## Dependence of the volume per atom of HfPbO3 (Pbam) on strain along [010] under uniaxial stress

The aim was to find the strain along [010] under uniaxial stress at which the volume per atom of HfPbO3 (Pbam) reached 14.336 Å³, within 0.006 Å³. This was determined by calculations with PBE in VASP 6.6.1. The calculations were restricted to -1, -0.5, 0, +0.5 and +1 %, and no other settings were available.

A first calculation was carried out at −1 % and gave 14.252 Å³.

The current value was too low, and because stretching a crystal usually gives it more volume, the search turned to the side this implied. At 0 % the result was 14.306 Å³.

A straight line through the last two results reached the target at about +0.56 %. The nearest available setting was +0.5 %, which gave 14.335 Å³.

This value satisfied the tolerance set for the target, and the search finished after three runs in total.